I looked for a crystal among 10 crystals of two elements with a density of 4.36 g/cm³, within 0.30 g/cm³, calculating the density for one candidate at a time with revPBE in GPAW. Each candidate's mean atomic mass is known in advance, as shown in the table below.

```json
[
  {"candidate": "HfO2", "structure": "fluorite", "mean atomic mass (u)": 70.2},
  {"candidate": "TaC", "structure": "zinc blende", "mean atomic mass (u)": 96.5},
  {"candidate": "NaAu2", "structure": "cubic Laves", "mean atomic mass (u)": 139.0},
  {"candidate": "Al2Co", "structure": "CdI2 type", "mean atomic mass (u)": 37.6},
  {"candidate": "SiSn", "structure": "P-3m1", "mean atomic mass (u)": 73.4},
  {"candidate": "SiC", "structure": "zinc blende", "mean atomic mass (u)": 20.0},
  {"candidate": "AlCo", "structure": "WC type", "mean atomic mass (u)": 43.0},
  {"candidate": "Si7C", "structure": "P-43m", "mean atomic mass (u)": 26.1},
  {"candidate": "TaAl2", "structure": "fluorite", "mean atomic mass (u)": 78.3},
  {"candidate": "Au2Bi", "structure": "cubic Laves", "mean atomic mass (u)": 201.0}
]
```

Earlier results for crystals of two elements show that those with a higher mean atomic mass mostly have a higher density. I used this to guide the choice of the next candidate.

1. The density of AlCo, the first candidate, is 5.67 g/cm³.
2. Because this is too high, I picked SiC next, with a lower mean atomic mass (20.0 u). The calculation yields 3.12 g/cm³.
3. A linear estimate from the last two points gives a mean atomic mass of about 31.2 u, so I chose Si7C, whose mean atomic mass of 26.1 u is the nearest among the remaining candidates. This gives 2.43 g/cm³.
4. The result of Si7C departs from the expected trend and moves away from the target, so more than the mean atomic mass is involved. The search went on. Since the result falls short of the target, the next candidate has a higher mean atomic mass. I took Al2Co (37.6 u) and obtained 4.47 g/cm³.

That is within the tolerance of the target, and I stopped the search at this crystal.